Among 13 lead vacancies, I searched for one with a defect formation energy of 0.625 eV, within 0.100 eV. The calculations used PBE in GPAW 26.7.0, one candidate per run. From earlier calculations we have the outward shift of the neighbours for each candidate:

```
candidate   crystal structure                                                defect  mean outward shift of neighbours (Å)
Ti2SnPb3O9                 Pm            Pb vacancy (site 3 of 3), cell of 29 atoms                                  0.22
Si3GePb3C5               P3m1            Pb vacancy (site 1 of 3), cell of 35 atoms                                  0.04
BaPbSeS                   R3m                          Pb vacancy, cell of 27 atoms                                  0.23
SiGe2Pb3                 P3m1           Pb vacancy (next to 4 Ge), cell of 23 atoms                                 −0.91
Sr2GaIn2Pb               P3m1                          Pb vacancy, cell of 23 atoms                                 −0.65
Ge7Pb                    P3m1                          Pb vacancy, cell of 31 atoms                                 −0.66
Pb3Te2Se                P-3m1  Pb vacancy (next to 3 Se and 3 Te), cell of 23 atoms                                  0.05
Sn2Pb3SeS4                 Cm            Pb vacancy (site 3 of 3), cell of 29 atoms                                  0.17
SnPbTeSe                  R3m                          Pb vacancy, cell of 27 atoms                                  0.11
GePb3C2                  P3m1            Pb vacancy (next to 3 C), cell of 23 atoms                                  0.11
Si2Pb3C3                    –     Pb vacancy (next to 3 C), sheet, cell of 31 atoms                                 −0.05
Si2Ge4SnPb                I-4                          Pb vacancy, cell of 31 atoms                                 −0.17
MgPb2SeS2                Immm                          Pb vacancy, cell of 29 atoms                                  0.09
```

For lead vacancies, earlier results link the two properties. Those with a larger outward shift of the neighbours mostly have a higher defect formation energy. I picked candidates on that basis.

The first candidate is the Pb vacancy in BaPbSeS. Its defect formation energy comes out as 3.178 eV. That is too high. So the next candidate has a smaller outward shift of the neighbours: the Pb vacancy in Sr2GaIn2Pb, at −0.65 Å. It gives 0.679 eV. So this is the crystal that meets 0.625 eV.